Task: among 14 films with (100) faces, find one with a density of states near the Fermi level of 0.82 states/eV per atom, within 0.04 states/eV per atom. Each candidate is calculated in turn with PBEsol in Quantum ESPRESSO 7.5.

We already have the mean nearest-neighbour distance of each candidate from earlier calculations. They are listed below.

| candidate | crystal structure | film | mean nearest-neighbour distance (Å) |
|---|---|---|---|
| NiPdGe2(100) | Pmn2_1 | 5.2 Å | 2.353 |
| NbCrO4(100) | I-4m2 | 5.8 Å | 1.886 |
| Co6Pd(100) | C2/m | 7.8 Å | 2.355 |
| MgAlB4(100) | Immm | 9.1 Å | 1.918 |
| PdF2(100) | P4_2/mnm | 12.0 Å | 2.090 |
| Zr2CN(100) | P4/nmm | 9.8 Å | 2.213 |
| Ca3Au(100) | Pnma | 11.7 Å | 2.982 |
| Ta3WN4(100) | Imm2 | 5.8 Å | 2.088 |
| YNi2B2C(100) | I4/mmm | 7.0 Å | 1.822 |
| SrRu2As2(100) | I4/mmm | 8.3 Å | 2.560 |
| TaMo(100) | Cmmm | 6.4 Å | 2.627 |
| CoPdGe2(100) | P2_1 | 4.8 Å | 2.380 |
| InHg2(100) | I4/mmm | 9.2 Å | 3.134 |
| WMoO4(100) | Cmmm | 10.5 Å | 1.942 |

Among films with (100) faces, earlier results link mean nearest-neighbour distance and density of states near the Fermi level. A larger mean nearest-neighbour distance mostly means a higher density of states near the Fermi level. We pick candidates on that basis.

1. We begin with YNi2B2C(100) and get 0.49 states/eV per atom.
2. Too low. Next is PdF2(100), whose mean nearest-neighbour distance is larger (2.090 Å). The result is 0.73 states/eV per atom.
3. From the last two results, a straight line points to a mean nearest-neighbour distance near 2.190 Å. Zr2CN(100) is nearest among the rest, at 2.213 Å. It gives 0.39 states/eV per atom.
4. Zr2CN(100) went the wrong way, against the rule of thumb. The mean nearest-neighbour distance alone does not decide the result. We continue. Since the result is below the target, I picked TaMo(100), with a larger mean nearest-neighbour distance of 2.627 Å, and got 1.75 states/eV per atom.
5. Draw a straight line through the last two results. It meets the target at a mean nearest-neighbour distance of about 2.344 Å. So we try NiPdGe2(100), whose mean nearest-neighbour distance is 2.353 Å. It gives 0.43 states/eV per atom.
6. A linear estimate from the last two results gives a mean nearest-neighbour distance of about 2.434 Å. The closest remaining candidate is CoPdGe2(100) (2.380 Å). Its result is 0.81 states/eV per atom.

So this is the crystal we wanted. It meets 0.82 states/eV per atom.